**Screening films with (100) faces for a chosen band gap**

We have 9 films with (100) faces, and we want the one whose band gap comes to 2.27 eV, give or take 0.10 eV. Each candidate gets its own LDA calculation in VASP 6.6.1. Here is the mean nearest-neighbour distance for each candidate, known from earlier calculations:

\begin{tabular}{lrrr}
\hline
candidate & crystal structure & film & mean nearest-neighbour distance (Å) \\
\hline
Zr4ZnPt(100) & C2/m & 21.4 Å & 2.803 \\
LaLuO3(100) & Pnma & 11.8 Å & 2.167 \\
Zr2TeSO2(100) & P2\_1 & 5.8 Å & 2.193 \\
ScIn3Te2S2(100) & – & 8 Å, S at the surface & 2.741 \\
TaNbO5(100) & Pmn2\_1 & 5.7 Å & 1.869 \\
HfTiO4(100) & P-42\_1m & 4.7 Å & 1.846 \\
Ce2SiGe(100) & Pmn2\_1 & 3.9 Å & 2.682 \\
ZnAl4Pt(100) & I422 & 12.3 Å & 2.529 \\
CoAuPb4(100) & I422 & 10.3 Å & 2.728 \\
\hline
\end{tabular}

To choose the next candidate, we lean on earlier results for films with (100) faces, which show that those with a larger mean nearest-neighbour distance mostly have a smaller band gap.

Our first choice is ScIn3Te2S2(100), and we get 0.86 eV. As the result falls short of the target, ZnAl4Pt(100), with a smaller mean nearest-neighbour distance of 2.529 Å, is calculated next and gives 0.00 eV. That went the wrong way: ZnAl4Pt(100) took us away from the target. The mean nearest-neighbour distance is only a rough guide. With the value below the target, TaNbO5(100) is tried next for its smaller mean nearest-neighbour distance of 1.869 Å. The result is 2.23 eV. That settles it: this is the crystal we were looking for, found after three runs.